**Tuning the minimum direct gap of CsRbLi4Cl6 (C2/m) by biaxial strain in the (001) plane**

At what biaxial strain in the (001) plane does the minimum direct gap of CsRbLi4Cl6 (C2/m) reach 5.21 eV, within 0.01 eV? Calculations with PBE in CP2K were used to find out. Bear in mind that we can only look at -1, -0.5, 0, +0.5 and +1 %, since those are the settings for which runs can be done here.

A first calculation at +1 % yields 5.12 eV.

The first run sat at one end of the available settings and its value came out too low. That leaves only the settings on one side, so the next run uses 0 %, which gives 5.18 eV.

A straight line through the last two runs reaches the target at about -0.50 %. The nearest available setting is -0.5 %, which gives 5.21 eV.

That is close enough to the target of 5.21 eV, and the search ends.